Here the task was to find, among 10 crystals of space group Amm2, a crystal with a formation energy of -2.4592 eV/atom (tolerance 0.1000 eV/atom). We worked through them one by one with MACE-MPA-0 calculations in MACE 0.3.16.

Here is the mean nearest-neighbour distance for each candidate, as known from earlier calculations.

```
candidate     mean nearest-neighbour distance (Å)
NaBO2                                       1.606
TiVSi4                                      2.461
KNbO3                                       2.092
K3Ta2NbB2O12                                1.861
InCuSe2                                     2.504
MgZrHfO5                                    2.044
CaNb2PbO6                                   2.145
Y2Mn2AlSb                                   2.790
NaYZr2O6                                    2.101
ZrTi2NbSi8                                  2.521
```

Among crystals of space group Amm2, earlier results showed a larger mean nearest-neighbour distance mostly going with a higher formation energy, and that guided which candidate we picked.

Our first calculation was for K3Ta2NbB2O12 and gave a formation energy of -2.7456 eV/atom. It was too low, so we went for a crystal with a larger mean nearest-neighbour distance. That was KNbO3, at 2.092 Å, and it came out at -2.6030 eV/atom. The linear estimate from the last two results gave a mean nearest-neighbour distance of about 2.325 Å for the target. Nearest among the rest was TiVSi4, at 2.461 Å, with a result of -0.4369 eV/atom. Joining the last two results with a straight line, we put the target at a mean nearest-neighbour distance of roughly 2.116 Å. We took NaYZr2O6, the closest one left at 2.101 Å, and got -3.1925 eV/atom. From the last two results, a straight line gave about 2.197 Å as the mean nearest-neighbour distance to aim for. Among the remaining crystals CaNb2PbO6 was closest, at 2.145 Å, and it gave -2.4569 eV/atom. That result met the target, and we were done after five runs.